The task is to find the thickness of a film with (100) faces at which the ionisation energy of Al2O3 (C2/m) reaches 8.11 eV, within 0.01 eV. HSE06@PBE calculations in GPAW provide the answer. A prior r2SCAN relaxation fixes the structures used here. The available runs cover 5.7, 11.5, 17.2 and 22.9 Å and no settings in between.

Starting at 17.2 Å, the result is 8.15 eV.

Too high. Since one point does not fix the direction, a second run at 5.7 Å follows and yields 8.33 eV.

That moves away from the target, so we switch to 22.9 Å on the other side and get 8.11 eV.

This is close enough to 8.11 eV to meet the tolerance, so no further runs follow.